The task is to identify, among 9 crystals of space group Pc, one with a formation energy of -2.839 eV/atom within 0.100 eV/atom. Calculations with PBEsol in Quantum ESPRESSO are carried out for one candidate at a time.

The candidates and their volumes per atom, as known from earlier calculations, are summarised below.

| candidate | volume per atom (Å³) |
|---|---|
| HgSe2C2 | 26.1 |
| TiVO4 | 10.0 |
| HfWN2O2 | 10.8 |
| HfTiO4 | 10.7 |
| Zn2GeSnN4 | 12.3 |
| Fe2GeSeS2 | 14.1 |
| BeAg2SiO4 | 11.1 |
| NaLiI2O6 | 16.8 |
| CdSe2C2 | 16.9 |

Earlier results for crystals of space group Pc show that those with a larger volume per atom mostly have a higher formation energy, and this guides the choice of candidates.

1. The search started from HgSe2C2, for which the calculated formation energy is 0.598 eV/atom.
2. The result lies above the target. Accordingly, Fe2GeSeS2 was selected, whose volume per atom of 14.1 Å³ is smaller. Its calculation yielded -0.527 eV/atom.
3. The last result is too high, so a crystal with a smaller volume per atom was taken next: TiVO4, with a volume per atom of 10.0 Å³. It gave -2.772 eV/atom.

As this agrees with the target of -2.839 eV/atom, the crystal in question is the one sought, found after three runs.